**Locating the biaxial strain in the (001) plane at which NiIrSiGe (Pm) reaches a target volume per atom**

The question is which biaxial strain in the (001) plane brings the volume per atom of NiIrSiGe (Pm) to 13.80 Å³, within 0.02 Å³. Calculations with PET-MAD-S 1.6 in UPET answer it. Runs are available only at -2.25, -1.5, -0.75 and 0 %.

At -2.25 % the result is 13.47 Å³.

The result so far is too low, and stretching a crystal usually gives it more volume. This points to -1.5 %, which gives 13.58 Å³.

A straight line through the last two runs reaches the target at about 0.00 %. The nearest available setting, 0 %, gives 13.79 Å³.

This meets the target of 13.80 Å³ within tolerance, so no further runs are needed.